Pd (fcc): adjusting pressure to reach a chosen Fermi velocity

At which pressure does Pd (fcc) have a Fermi velocity of 2.934 ×10⁵ m/s, within 0.005 ×10⁵ m/s? We answer this question with r2SCAN+SOC calculations in VASP. Our runs are limited to the settings 0, 1.5, 3 and 6 GPa.

We begin with a run at 0 GPa, which gives 2.877 ×10⁵ m/s. I start at one end of the range, and the result falls short. This leaves settings on one side only. With 1.5 GPa, the value becomes 2.905 ×10⁵ m/s. A linear estimate from the last two points puts the target at about 3.1 GPa. The closest setting available is 3 GPa, and it yields 2.931 ×10⁵ m/s. The search stops here, with three runs in total, because this value matches 2.934 ×10⁵ m/s closely enough.

The following table summarises each run of this search in the order it takes place.

```
pressure (GPa)  mean Fermi velocity (×10⁵ m/s)
0                                        2.877
1.5                                      2.905
3                                        2.931
```